## Finding the pressure that gives La2ZnNiS6 (R-3) the wanted density

In this exercise, the pressure is varied until the density of La2ZnNiS6 (R-3) lies within 0.010 g/cm³ of 5.053 g/cm³. The density is calculated with PBE in VASP 6.6.1. You may choose from 0, 1, 2 and 4 GPa, and no other settings are possible.

The search begins at 4 GPa, which gives 5.167 g/cm³. So far the result is too high, and it is known that pressure raises the density. The search therefore continues with 1 GPa and obtains 4.995 g/cm³.

Taking a straight line through the last two points, the target falls at about 2.0 GPa. Running at the nearest setting, 2 GPa, gives 5.055 g/cm³. Since this is within the tolerance, no further runs are needed. In total the search took three runs.